For Zn2GaCuSe4 (R3m), the biaxial strain in the (0001) plane giving a mean nearest-neighbour distance of 2.400 Å within 0.001 Å is located with r2SCAN calculations in VASP 6.6.1. Runs exist for -1, 0, +1 and +2 % and for no other setting.

At 0 %, the first run yields 2.407 Å.

−1 % is chosen next because the value is too high and stretching a crystal usually moves its atoms apart. It gives 2.400 Å. The target of 2.400 Å is thus met within tolerance, after two runs.